Identifying a crystal with a given maximum gap near the Fermi level among point defects in crystals that contain germanium

The task is to find, among 9 point defects in crystals that contain germanium, a crystal whose maximum gap near the Fermi level is 1.67 eV, within 0.10 eV. Each candidate is calculated in turn with LDA as implemented in VASP.

Values of the distance to the site's neighbours are already available for all candidates from earlier calculations and are summarized in the following table.

| candidate | crystal structure | defect | mean distance to neighbours (Å) |
|---|---|---|---|
| NaGe3P3 | Pmc2_1 | Ca-doped, cell of 28 atoms | 2.93 |
| MgGeN2 | Pna2_1 | In-doped, cell of 32 atoms | 2.18 |
| SiGe | I-4m2 | In-doped, cell of 30 atoms | 2.54 |
| HfGeO4 | Cmmm | Ga-doped, cell of 24 atoms | 2.00 |
| GeSn3O8 | Immm | Ga-doped, cell of 24 atoms | 1.99 |
| Si3Ge3N8 | Pm | Ga-doped, cell of 28 atoms | 1.86 |
| Mg2SiGeN4 | Pc | S-doped, cell of 32 atoms | 2.33 |
| ZrGeO4 | I-4m2 | Sc-doped, cell of 30 atoms | 2.07 |
| Si2GeN4 | R3m | Ce-doped, cell of 28 atoms | 2.19 |

The choice of the next candidate follows a tendency seen in earlier results for point defects in crystals that contain germanium, where a larger distance to the site's neighbours mostly goes with a smaller maximum gap near the Fermi level.

A first calculation for Ga-doped Si3Ge3N8 yields 3.25 eV.

Since the result is too high, the next candidate should have a larger distance to the site's neighbours. We choose S-doped Mg2SiGeN4, with 2.33 Å, and obtain 2.63 eV.

With the result above the target, we continue with In-doped SiGe, whose distance to the site's neighbours is larger at 2.54 Å. It gives 0.30 eV.

The search ends here without a match for the target of 1.67 eV. The results obtained so far, read alongside the guiding rule, indicate that the wanted crystal should have a distance to the site's neighbours between 2.33 Å and 2.54 Å. No candidate that remains untried has a distance to the site's neighbours in this interval. Of the crystals computed, S-doped Mg2SiGeN4 came closest, with a value of 2.63 eV.